We want to know at which pressure the lattice parameter a of BaZrAl2O6 (P2_1/m) comes to 5.2445 Å, allowing 0.0030 Å either way. PET-MAD-S 1.6 calculations in UPET will tell us. The available runs cover 0, 1.5, 3 and 6 GPa, and no other settings.

Our first run is at 0 GPa. The result is 5.2656 Å. We move to 3 GPa, since the value so far is too high and pressure usually shortens the lattice parameters. This run gives 5.2439 Å. That meets the target of 5.2445 Å within the tolerance, and the search ends. For exactly 5.2445 Å, interpolating between the runs gives a setting of about 2.92 GPa.